# Matching a required Young's modulus within crystals of space group Pmmm that contain oxygen

This entry searches 16 crystals of space group Pmmm that contain oxygen for a Young's modulus of 188.8 GPa within 4.0 GPa, calculating one candidate at a time by SevenNet-0 in SevenNet 0.13.0.

The mean nearest-neighbour distance of each candidate is known from earlier calculations and is listed below.

<table>
<tr><th>candidate</th><th>mean nearest-neighbour distance (Å)</th></tr>
<tr><td>Hf2SiSnO8</td><td>1.970</td></tr>
<tr><td>Zr2SiSnO8</td><td>1.974</td></tr>
<tr><td>ZrGeO4</td><td>1.990</td></tr>
<tr><td>Si2GeSnO8</td><td>1.848</td></tr>
<tr><td>HfTaNb2O8</td><td>2.053</td></tr>
<tr><td>BaSrZrTiO6</td><td>2.189</td></tr>
<tr><td>HfTi2NbO8</td><td>2.008</td></tr>
<tr><td>HfTa2NbO8</td><td>2.044</td></tr>
<tr><td>IrRu2MoO8</td><td>1.988</td></tr>
<tr><td>BaSrZrNbO6</td><td>2.240</td></tr>
<tr><td>ZrNbO4</td><td>2.074</td></tr>
<tr><td>ZrSiGeSnO8</td><td>1.922</td></tr>
<tr><td>Ti2SiSnO8</td><td>1.919</td></tr>
<tr><td>TaRuO4</td><td>2.000</td></tr>
<tr><td>TaNbO4</td><td>2.024</td></tr>
<tr><td>Sc2TaNbO8</td><td>2.020</td></tr>
</table>

Earlier results for crystals of space group Pmmm that contain oxygen show that those with a larger mean nearest-neighbour distance mostly have a lower Young's modulus, and I use this to guide the choice.

Ti2SiSnO8 comes first and gives 256.7 GPa.

Since the result lies above the target, I choose a candidate with a larger mean nearest-neighbour distance. It is HfTaNb2O8 (2.053 Å), and the result is 153.7 GPa.

On a straight line through the last two results the target lies at a mean nearest-neighbour distance of about 2.007 Å, so I go to HfTi2NbO8, which comes nearest among the rest at 2.008 Å. It yields 215.8 GPa.

A straight line through the last two results puts the target at a mean nearest-neighbour distance of about 2.028 Å. Of the candidates left, TaNbO4 comes nearest with 2.024 Å, and it gives 188.5 GPa.

This crystal meets the target of 188.8 GPa, so the search ends here.